At which share of Sc replaced by Al does the longitudinal speed of sound of ScN (rock salt) reach 10.0 km/s, within 0.1 km/s? Calculations with PBE in Quantum ESPRESSO 7.5 answer this. Results can be obtained at 25, 50, 75 and 100 % only.

The first run is at 50 % and gives 10.3 km/s.

The result is too high, and one run cannot show the direction. So the next run is at 75 %, which gives 10.8 km/s.

A linear estimate from the last two runs puts the target at about 35 %. The closest setting on offer is 25 %. It gives 10.0 km/s.

This is within the tolerance. The search ends.